**Finding the pressure that gives Li2Te (antifluorite) the wanted mean nearest-neighbour distance**

The question here is at which pressure the mean nearest-neighbour distance of Li2Te (antifluorite) reaches 2.6748 Å, within 0.0060 Å. We answer it with PBEsol calculations in Quantum ESPRESSO 7.5. Runs can only be done at the following settings: 0, 1.5, 3 and 4.5 GPa.

The first result, at 0 GPa, is 2.7919 Å.

So far the result is too high. The physics helps here: pressure usually brings the atoms closer together. Following that, we go to 1.5 GPa, which gives 2.7460 Å.

The last two runs, joined by a straight line, point to about 3.8 GPa. So we take 4.5 GPa, the closest available setting, which gives 2.6751 Å.

This is close enough to the target of 2.6748 Å, which ends the search after three runs.